# A target basal-plane phonon-limited resistivity at 300 K among crystals of three elements

Calculations with PBEsol in the unnamed code are made, candidate by candidate, to find which of 10 crystals of three elements reaches a basal-plane phonon-limited resistivity at 300 K of 35.9 μΩ cm within 1.0 μΩ cm. The table below lists the Drude plasma energy of each candidate, taken from earlier calculations.

```
candidate,structure,Drude plasma energy (eV)
InAgAu2,P3m1,6.6
Ga2SbP,R-3m,7.9
SrCdSi,P-6m2,3.1
TiTaN2,P-3m1,5.0
AlGa2Co2,P-3m1,4.8
Ti2GaC,R-3m,3.9
Mo2GeC,P-6m2,4.1
ScTiSi,P4/nmm,2.8
Ta2VMo3,P4/mmm,7.7
TiAlAg2,P4mm,4.7
```

For crystals of three elements, earlier results indicate that the basal-plane phonon-limited resistivity at 300 K is mostly lower where the Drude plasma energy is higher. Candidates are chosen accordingly.

1. For Ta2VMo3, the first candidate, a basal-plane phonon-limited resistivity at 300 K of 5.0 μΩ cm is obtained.
2. A lower Drude plasma energy is sought because the last value is too low. The candidate Mo2GeC (4.1 eV) is taken and gives 28.2 μΩ cm.
3. A straight line through the last two results puts the target at a Drude plasma energy of about 2.9 eV. Of the remaining candidates, ScTiSi comes nearest (2.8 eV) and gives 36.0 μΩ cm.

This crystal is therefore the one sought, and the search ends after three runs.